Among 11 crystals that contain cadmium, we look for a volume per atom of 28.90 Å³, give or take 0.40 Å³. The candidates are calculated one after another using PBE in the unnamed code. We already have the mean atomic mass for all candidates, as listed below.

| candidate | mean atomic mass (u) |
|---|---|
| Cd2S3 (P-3m1) | 64.20 |
| Cd3N2 (P6/mmm) | 73.05 |
| ZnCd3Te4 (P-4m2) | 114.13 |
| Cd3S5 (P-3m1) | 62.19 |
| Zn2Be5Cd2HgTe10 (Cm) | 93.86 |
| Cd4Te (F-43m) | 115.45 |
| CdBi2 (P6_3/mmc) | 176.79 |
| Nb3CdB (Pm-3m) | 80.39 |
| MgCd2S3 (P-3m1) | 57.55 |
| CdS (wurtzite) | 72.23 |
| Cd3O (P-3m1) | 88.31 |

We let earlier results for crystals that contain cadmium guide the choice. In those, the ones with a higher mean atomic mass mostly have a larger volume per atom. The search begins with Cd2S3, which gives 21.34 Å³. The value falls short, so we look for a higher mean atomic mass. Cd4Te has 115.45 u and gives 30.35 Å³. Linear estimate from the last two results: a mean atomic mass of about 107.20 u. The nearest remaining candidate is ZnCd3Te4, with 114.13 u, and it gives 34.48 Å³. The result for ZnCd3Te4 moved away from the target, against the rule of thumb, so the mean atomic mass is not all that counts. The search goes on. We need to come down, so we try a lower mean atomic mass: Cd3N2 at 73.05 u, which gives 29.06 Å³. That lies close enough to 28.90 Å³, so this is the crystal the search was meant to find.